### Looking among films with (11-20) faces that contain fluorine for one with a given electron affinity

To find a crystal among 11 films with (11-20) faces that contain fluorine with an electron affinity of 1.08 eV (within 0.10 eV), I calculated candidates one at a time using PBE in VASP 6.6.1.

Earlier calculations give the mean nearest-neighbour distance of every candidate, listed below.

| candidate | crystal structure | film | mean nearest-neighbour distance (Å) |
|---|---|---|---|
| LuF3(11-20) | P-3m1 | 5.8 Å | 2.1324 |
| CsSbF6(11-20) | R-3 | 12.2 Å | 2.0752 |
| RbAsF6(11-20) | R-3 | 3.9 Å | 1.9206 |
| BaSrF4(11-20) | R-3m | 8.6 Å | 2.5092 |
| CsBiF6(11-20) | R-3 | 12.4 Å | 2.1749 |
| NaYF4(11-20) | R-3m | 7.9 Å | 2.2090 |
| CsLaNF(11-20) | R3m | 5.8 Å | 2.4513 |
| NaBiF4(11-20) | R-3m | 8.2 Å | 2.2625 |
| CaClF(11-20) | P6_3/mmc | 3.9 Å | 2.3922 |
| NaInF4(11-20) | R-3m | 5.8 Å | 2.1190 |
| KCaCO3F(11-20) | P-6m2 | 7.7 Å | 1.7876 |

Among films with (11-20) faces that contain fluorine, a larger mean nearest-neighbour distance mostly goes with a smaller electron affinity, at least in earlier results. That is a useful guide here. Starting with CaClF(11-20), the result is 2.64 eV. Too high. Moving to a larger mean nearest-neighbour distance, the next candidate is BaSrF4(11-20) at 2.5092 Å, giving 0.95 eV. From a linear estimate, the target should be near a mean nearest-neighbour distance of 2.5002 Å. Among the remaining crystals, CsLaNF(11-20) (2.4513 Å) is closest and gives 1.26 eV. After three runs, I have to report no hit. The guiding rule, together with what the runs gave, puts the mean nearest-neighbour distance of the wanted crystal between 2.4513 Å and 2.5092 Å, with 1.08 eV as the aim. No candidate left untried falls there. Nearest was BaSrF4(11-20), with 0.95 eV.